Finding the pressure at which the lattice parameter a of ZnCdO2 (P3m1) is 3.341 Å, within 0.010 Å, took several PBE+U calculations in VASP, which I describe below. Runs are possible only at 0, 5, 10 and 20 GPa, so that is the set of settings to choose from.

I started at 0 GPa and got 3.403 Å. The value so far was too high, and since pressure usually shortens the lattice parameters, the next setting had to lie on the side that corrects this. I chose 10 GPa, which gave 3.282 Å. From a linear estimate based on the last two runs, the target should lie near 5.1 GPa, so I went to the nearest available setting, 5 GPa, and got 3.339 Å. Since this lies within the tolerance, the search was complete after three runs.